## Finding the biaxial strain in the (001) plane that sets the band gap of ScNbPb2O6 (Amm2)

For ScNbPb2O6 (Amm2), the biaxial strain in the (001) plane is changed until the band gap is 3.18 eV, within 0.01 eV. All runs are done with LAK in VASP 6.6.1. Only the values -2, -1, 0, +1 and +2 % can be sampled in the calculations.

A first run at +1 % yields 3.21 eV.

The result is above the target. A single run cannot show the direction, so the next run is at 0 %. It gives 3.17 eV.

The value is within the tolerance. No further runs are needed. The search took two runs.

The runs, interpolated, place an exact 3.18 eV at about +0.25 %.